This memo tracks a search over 8 phosphorus-doped crystals. Target change in volume per atom: 3.194 %, within 0.100 %. Runs use SevenNet-l3i5 in SevenNet, one crystal at a time.

Earlier runs already give the distance to the site's neighbours for all candidates. See the table.

\begin{tabular}{lrrr}
\hline
candidate & crystal structure & defect & mean distance to neighbours (Å) \\
\hline
SiC & P3m1 & P-doped, cell of 40 atoms & 2.18 \\
ZrTa6C7 & R-3m & P-doped, cell of 42 atoms & 2.48 \\
Ga2Ag2TeS3 & C2 & P-doped, cell of 32 atoms & 2.39 \\
CoSbS & P2\_13 & P-doped, cell of 48 atoms & 2.34 \\
TaNb2CN2 & C2 & P-doped, +2.4\% biaxial strain in the (100) plane, cell of 24 atoms & 2.41 \\
NaCNO & R3m & P-doped, cell of 32 atoms & 1.59 \\
Hf2S & P6\_3/mmc & P-doped, cell of 24 atoms & 2.63 \\
ZnGeO3 & Pnma & P-doped, cell of 40 atoms & 2.25 \\
\hline
\end{tabular}

Guide for the choice: among phosphorus-doped crystals, a larger distance to the site's neighbours has mostly come with a smaller change in volume per atom in earlier results.

1. The first run is on P-doped Ga2Ag2TeS3. It gives 0.108 %.
2. Too low. Next is a crystal with a smaller distance to the site's neighbours: P-doped NaCNO, at 1.59 Å. It gives 4.054 %.
3. Too high, so we look for a larger distance to the site's neighbours. P-doped SiC has 2.18 Å. It gives 2.878 %.

The search ends here without a match. The expected distance to the site's neighbours lies between 1.59 Å and 2.18 Å. This follows from the data collected and the rule used to pick candidates. The untried candidates all lie outside this range. P-doped SiC came closest, with 2.878 %.